### Searching over the biaxial strain in the (001) plane for a wanted volume per atom in GaInTe2 (I222)

At which biaxial strain in the (001) plane does the volume per atom of GaInTe2 (I222) reach 30.332 Å³, within 0.070 Å³? Calculations with PBE in the unnamed plane-wave code should answer this. Keep in mind that runs are restricted to -4.5, -3, -1.5 and 0 %.

We start at 0 % and get 31.244 Å³.

We are too high at the moment. Since stretching a crystal usually gives it more volume, -3 % is the sensible next step. It comes out at 30.297 Å³.

This meets the target, and we stop.

By interpolation between the runs, the exact target of 30.332 Å³ would lie at about -2.89 %.